Setting the volume per atom of BaSr2Ti3O9 (P-3m1) by adjusting the biaxial strain in the (11-20) plane

This search targets a volume per atom of 11.85 Å³ (within 0.03 Å³) for BaSr2Ti3O9 (P-3m1) by varying the biaxial strain in the (11-20) plane. All runs use PBEsol in the unnamed code. For this question I was limited to -1, 0, +1 and +2 %.

A first calculation at 0 % results in 12.03 Å³.

At this point my result was too high. It is known that stretching a crystal usually gives it more volume, so the next setting I chose was -1 %, and it yielded 11.87 Å³.

The result agrees with 11.85 Å³ within the tolerance, which concluded the search. In total I made two runs.